Target: minimum direct gap of 1.10 eV (tolerance 0.10 eV). Candidates: 12 crystals of space group R3m. Method: PBEsol, CP2K 2026.2, one candidate per run.

Earlier calculations give the following mean nearest-neighbour distance for each candidate.

| candidate | mean nearest-neighbour distance (Å) |
|---|---|
| Al4InP5 | 2.391 |
| Si3Ge | 2.374 |
| Sc2B3N5 | 1.683 |
| HfTiPb2O6 | 2.096 |
| Zn2Cd2HgS5 | 2.412 |
| B2PN | 1.690 |
| ZnCd4Te5 | 2.773 |
| CsBrO3 | 2.010 |
| GeSe | 2.694 |
| CsIO3 | 2.151 |
| HfSiC2 | 1.967 |
| KAsCO | 1.774 |

In earlier results for crystals of space group R3m, mean nearest-neighbour distance and minimum direct gap mostly move in opposite directions: a larger mean nearest-neighbour distance means a smaller minimum direct gap. This informs which candidate is tried.

The search starts with CsBrO3, which gives 3.72 eV. The result exceeds the target. The next choice, ZnCd4Te5, has a larger mean nearest-neighbour distance of 2.773 Å and gives 0.49 eV. Linear estimate from the last two results: mean nearest-neighbour distance ≈ 2.629 Å. Nearest remaining candidate: GeSe (2.694 Å), result 0.40 eV. For GeSe, the deviation from the target increased despite the trend in mean nearest-neighbour distance. The rule of thumb does not hold in every case. Since the value is below the target, Zn2Cd2HgS5 is chosen for its smaller mean nearest-neighbour distance (2.412 Å). Result: 0.57 eV. Below target. A candidate with a smaller mean nearest-neighbour distance is taken: CsIO3, mean nearest-neighbour distance = 2.151 Å, giving 2.02 eV. Fitting a straight line to the last two points gives a mean nearest-neighbour distance of about 2.317 Å. Si3Ge, at 2.374 Å, is the nearest match left. It yields 1.04 eV. This is the crystal being searched for, and the search ends.